At which biaxial strain in the (001) plane does the mean nearest-neighbour distance of Zr3Ru2WSi3 (Amm2) reach 2.606 Å, within 0.002 Å? This is answered here by calculations with PBE in ABINIT. For reference, the available settings are -1.5, 0, +1.5 and +3 %, and no others.

The first run, at 0 %, gives 2.589 Å.

The value so far is too low. Since stretching a crystal usually moves its atoms apart, the next run moves to +3 %, which gives 2.613 Å.

A linear estimate from the last two runs puts the target near +2.1 %. The closest setting that can be used is +1.5 %, and it gives 2.606 Å.

That is close enough to the target of 2.606 Å, and the search stops here.